This search asks at which pressure CoNiRuSi6 (P3m1) reaches a density of 5.33 g/cm³, within 0.02 g/cm³. SevenNet with SevenNet-0 supplies the values. Only the settings 0, 5, 10 and 15 GPa are available for a run, and the search stays within them.

We start at 0 GPa and obtain 5.18 g/cm³. At this point the value is too low. The next run uses 5 GPa, because pressure raises the density, and it gives 5.33 g/cm³. The search ends here, since the result matches 5.33 g/cm³ within the tolerance.